The task is to find, among 13 crystals that contain boron, one whose Debye temperature is 436 K to within 30 K. Each candidate is calculated in turn with r2SCAN in VASP.

For each candidate, the mean nearest-neighbour distance is available from earlier calculations, as listed here.

| candidate | structure | mean nearest-neighbour distance (Å) |
|---|---|---|
| GaB2PN2 | I-4m2 | 1.7824 |
| SrB6 | Pm-3m | 1.9017 |
| BN | zinc blende | 1.5646 |
| YRh3B | Pm-3m | 2.2624 |
| WB2 | P6/mmm | 1.9640 |
| AlBN2 | P3m1 | 1.6418 |
| Mg3BN3 | P4/mmm | 1.7493 |
| ThRu3B2 | P6/mmm | 2.3586 |
| NbB2 | P6/mmm | 2.0163 |
| GaBP2 | P3m1 | 2.0820 |
| KB6 | Pm-3m | 1.8790 |
| Ta2WB6 | R-3m | 1.9573 |
| BAs | zinc blende | 2.0726 |

For crystals that contain boron, earlier results suggest that the Debye temperature tends to be lower when the mean nearest-neighbour distance is larger. We let this guide the search.

The first candidate is WB2, and its Debye temperature comes out as 563 K. Since the value is too high, we look for a larger mean nearest-neighbour distance. NbB2, at 2.0163 Å, gives 870 K. The result for NbB2 moved away from the target, against the rule of thumb. So the mean nearest-neighbour distance is not all that counts, and we continue. We are above the target, so we move to ThRu3B2, with a larger mean nearest-neighbour distance of 2.3586 Å. Its result is 432 K. Since this crystal meets the target, the search is finished after three runs.